## How the pressure controls the lattice parameter c of SnS2 (P6_3mc)

We seek the pressure at which SnS2 (P6_3mc) has a lattice parameter c of 11.530 Å. A deviation of 0.100 Å is accepted. The lattice parameter c is calculated with rev-vdW-DF2, using Quantum ESPRESSO 7.5. Only the settings 0, 2, 4, 6 and 8 GPa can be computed. Values between them are not available.

The first run, at 0 GPa, gives 11.785 Å. The current value is too high. We recall that pressure usually shortens the lattice parameters. This points to 4 GPa as the next setting, and the calculation gives 11.006 Å. On a linear estimate, the target lies at about 1.3 GPa. The nearest setting we can use is 2 GPa. There the value is 11.288 Å. The target of 11.530 Å falls between the results of 0 GPa and 2 GPa, which are adjacent settings. Both miss the tolerance. We therefore report 2 GPa as the closest, with 11.288 Å. A linear estimate gives about 1.0 GPa for the target.